Finding the pressure at which GeSnTeS (P4/mmm) reaches a set volume per atom

Target for GeSnTeS (P4/mmm): a volume per atom of 25.879 Å³, within 0.200 Å³. I vary the pressure and calculate each setting with PBE in Quantum ESPRESSO. Runs are possible at 0, 2, 4 and 8 GPa only, so I have to work with those points.

I start at 0 GPa, which gives 26.912 Å³.

The last result is too high, and pressure lowers the volume per atom. I therefore chose 4 GPa as the next setting. Result: 25.070 Å³.

The linear estimate from the last two runs is about 2.2 GPa. Nearest setting available: 2 GPa. Result: 25.908 Å³.

Close enough to 25.879 Å³. I stop the search after three runs.

I list the runs above again in the table, in the order in which they were made.

<table>
<tr><th>pressure (GPa)</th><th>volume per atom (Å³)</th></tr>
<tr><td>0</td><td>26.912</td></tr>
<tr><td>4</td><td>25.070</td></tr>
<tr><td>2</td><td>25.908</td></tr>
</table>